Among 14 crystals that contain nickel, we look for one whose mean nearest-neighbour distance lies within 0.0200 Å of 2.6292 Å. The calculations use the unnamed code at the PBEsol level, one candidate at a time.

The table below gives the known mean atomic mass of every candidate.

```
candidate,structure,mean atomic mass (u)
Ni3Pd2PtSi3,Amm2,74.3
Hf6CoNi3Si6,Cm,92.2
Ni4PtRuSi6,I-42m,58.3
NiPdSi2,P2_1,55.3
NiCu2Pt,P4/mmm,95.2
NiAg2PtRu4,P4/mmm,109.2
In2Ni3Ag,P-6m2,85.6
Ni3Si,P6_3/mmc,51.0
Li2NiO2,Immm,20.9
Na4AlGaNi2F14,C2/m,26.0
ScNi6C2S2,Pm,44.1
ZrZnNi4,F-43m,65.2
AlGa8Ni6,R-3,62.5
Ti3Ni3SiGe2,P-6,54.8
```

Among crystals that contain nickel, a higher mean atomic mass has mostly gone with a larger mean nearest-neighbour distance in earlier results. The search uses this to decide which candidate to try.

1. For the first candidate, AlGa8Ni6, the result is 2.4133 Å.
2. As the value falls short of the target, a crystal with a higher mean atomic mass is chosen next. This is In2Ni3Ag, at 85.6 u, and the result is 2.5683 Å.
3. A linear estimate from the last two results suggests a mean atomic mass of roughly 94.7 u. The nearest remaining candidate is NiCu2Pt, at 95.2 u, which yields 2.5655 Å.
4. Against the rule of thumb, NiCu2Pt takes the value further from the target. Clearly the mean atomic mass is not all that matters, and the search goes on. As the value falls short of the target, a crystal with a higher mean atomic mass is chosen next. This is NiAg2PtRu4, at 109.2 u, and the result is 2.6316 Å.

That matches the target within the tolerance, and the search stops.